## The pressure at which Zn2GaSi (Heusler) attains a prescribed volume per atom

We search for the pressure that gives Zn2GaSi (Heusler) a volume per atom of 15.12 Å³ within 0.10 Å³. The volume per atom is calculated with PBE in Quantum ESPRESSO 7.5. Only the settings 0, 4, 8 and 12 GPa are available for calculation.

The first run, at 0 GPa, gives 16.77 Å³. The search has so far given a value that is too high. We used the fact that pressure lowers the volume per atom to choose the next setting. That setting is 8 GPa. The result is 15.18 Å³. The deviation from 15.12 Å³ is within the tolerance. In total, the search took two runs.